The aim was to find the pressure at which the density of ZrHfCo4Si4 (Cmmm) reached 7.84 g/cm³, within 0.02 g/cm³. This was answered with PBE calculations in VASP. Only the settings 0, 2.5, 5 and 10 GPa were available for the runs.

The run at 0 GPa came first and gave 7.63 g/cm³. Because pressure raises the density and the value so far was too low, the setting 5 GPa was tried next. It gave 7.83 g/cm³. The value lay within the tolerance, which ended the search.